Which of the 11 crystals that contain tantalum has a density of states near the Fermi level of 0.462 states/eV per atom, give or take 0.010 states/eV per atom? I checked one candidate at a time with revTPSS calculations in VASP. Before these calculations, I relaxed the structures with PBE.

Here are the known values of the mean atomic mass for all the candidates.

| candidate | structure | mean atomic mass (u) |
|---|---|---|
| TaMnP | P4/nmm | 89.0 |
| TiTaRu4 | F-43m | 105.5 |
| K2TaNbS6 | P4/mmm | 54.4 |
| Ta2AlCu | Pmmm | 113.1 |
| TaMoCN | P3m1 | 75.7 |
| ZrTaSiGe | Pmmm | 93.2 |
| TaSiC2 | R3m | 58.3 |
| TaPb2BiO6 | P4/mmm | 90.0 |
| Ba2TaFeO6 | P4/mmm | 60.7 |
| TaO2 | rutile | 71.0 |
| Ta4GeC3 | P-43m | 104.1 |

Among crystals that contain tantalum, a higher mean atomic mass has mostly gone with a higher density of states near the Fermi level in earlier results. That steered which candidate I picked next. TaPb2BiO6 came first and gave 0.163 states/eV per atom. Since the result was too low, I moved to a crystal with a higher mean atomic mass, Ta2AlCu (113.1 u), and got 0.531 states/eV per atom. A linear estimate from the last two results gives a mean atomic mass of about 108.8 u. The nearest candidate still left was TiTaRu4 (105.5 u), which gave 1.266 states/eV per atom. For TiTaRu4 the result went the opposite way from what the mean atomic mass suggested, so the mean atomic mass is not the only factor. To bring the value down, I chose ZrTaSiGe, with a lower mean atomic mass of 93.2 u, and it gave 0.464 states/eV per atom. That matches the target of 0.462 states/eV per atom, so the search among the crystals ended here after four runs.